# Which of the films with (001) faces comes closest to the wanted electron affinity

This page tracks a search through 9 films with (001) faces for an electron affinity of 4.8 eV within 0.1 eV, with each candidate calculated separately in Quantum ESPRESSO 7.5 at the PBEsol level.

Below is the band gap of every candidate as obtained in earlier calculations.

```
candidate	crystal structure	film	band gap (eV)
Li2PtF6(001)	P4_2/mnm	18.3 Å	2.307
MnO2(001)	Pnma	9.3 Å	0.310
LiGaO2(001)	I4_1/amd	4.3 Å	0.906
CO2(001)	P4_12_12	7.0 Å	5.365
MgGeO3(001)	C2/c	7.6 Å	1.785
Si5S2O8(001)	–	9 Å, S at the surface	2.881
TaInO4(001)	P2/c	5.2 Å	2.800
ScAlO3(001)	Pnma	7.4 Å	3.735
LiCl(001)	rock salt	12.9 Å	5.933
```

For films with (001) faces, earlier results suggest that the band gap and the electron affinity mostly move in opposite directions, so those with a larger band gap tend to have a smaller electron affinity. This guides the choice. The first candidate is TaInO4(001), and its electron affinity comes out as 4.1 eV. Because the result is too low, we choose MgGeO3(001) next, whose band gap of 1.785 eV is smaller. Its value is 4.8 eV. This crystal therefore fulfils the search, which ends after two runs.